To find the biaxial strain in the (001) plane at which NiIrSi2 (Pmn2_1) has an in-plane stress of 5.15 GPa (within 1.00 GPa), calculations were run with PBE using GPAW 26.7.0. The data set contains runs for -3, -1.5, +1.5 and +3 %, and for no other settings.

Starting at −3 %, the calculation gives −11.10 GPa. At this point the value is too low. The search continues on the side given by the fact that more stretching needs more tensile stress, which leads to −1.5 % and a result of −5.28 GPa. A straight line through the last two runs reaches the target at about +1.2 %. The nearest available setting is +1.5 %, which gives 4.69 GPa. Since this falls within the tolerance, the search is complete.